Among 10 crystals that contain tin, one with a band gap of 1.95 eV, within 0.10 eV, is sought. The band gap is obtained with WC in SIESTA, one candidate per run.

The mean nearest-neighbour distance of each candidate is known from earlier calculations and is listed below.

```
candidate,mean nearest-neighbour distance (Å)
SnPb3Se2S2 (Pmm2),2.9349
Sr3SnO (Pm-3m),2.7561
BaZr2SnO6 (Pmm2),2.1648
CsSnBr3 (cubic perovskite),3.1191
Ba4HfSnO8 (C2/m),2.2323
Rb2SnCl6 (Fm-3m),2.7053
SnPbO3 (cubic perovskite),2.2222
CuSn4 (Ccce),2.7783
Mg2ZnSnO4 (Cmmm),2.1932
SrSnPb2 (P4/mmm),3.4815
```

The candidates are crystals that contain tin. For such crystals that contain tin, earlier results link a larger mean nearest-neighbour distance with a smaller band gap in most cases. The choice relies on this link.

For the first candidate, CuSn4, the band gap comes out as 0.00 eV. Since the value is below the target, a crystal with a smaller mean nearest-neighbour distance is chosen next. This is BaZr2SnO6 (2.1648 Å), which gives 2.88 eV. On a linear estimate, the target corresponds to a mean nearest-neighbour distance of about 2.3629 Å. Among the candidates not yet tried, Ba4HfSnO8 is closest with 2.2323 Å. Its result is 3.11 eV. For Ba4HfSnO8, the result departs from the rule of thumb and moves away from the target. Factors besides mean nearest-neighbour distance play a role here. The search proceeds. To bring the value down, Rb2SnCl6 is calculated next, with a larger mean nearest-neighbour distance of 2.7053 Å. It yields 2.01 eV. This crystal meets the target, which ends the search.